### Finding the thickness of a film with (110) faces at which AlP (zinc blende) reaches a set surface energy

I want the thickness of a film with (110) faces at which AlP (zinc blende) has a surface energy of 0.710 J/m², to within 0.010 J/m². The runs are PBE calculations in the unnamed plane-wave code. I can only run the calculations at 3.9, 7.8, 11.7 and 15.6 Å.

Starting point: 15.6 Å, giving 0.898 J/m². With the first run at an end of the range and its value too high, only settings on one side remain. I tried 11.7 Å and got 0.896 J/m².

The step went the right way but fell short. At 7.8 Å, further on, I get 0.885 J/m². The value moved toward the target without reaching it, so I continue to 3.9 Å and get 0.708 J/m². That is inside the tolerance, and I need no further runs.